Task: find the biaxial strain in the (001) plane at which the band gap of Ba2ZrTiO6 (P4/mmm) reaches 1.81 eV within 0.01 eV, using PBE calculations in VASP 6.6.1. The search is restricted to the settings -4.5, -3, -1.5 and 0 %.

The run at 0 % comes out at 1.76 eV. With the extreme setting the value is too low, which leaves settings on one side only. -1.5 % comes next and gives 1.81 eV. This matches 1.81 eV within the tolerance. The search ends after two runs.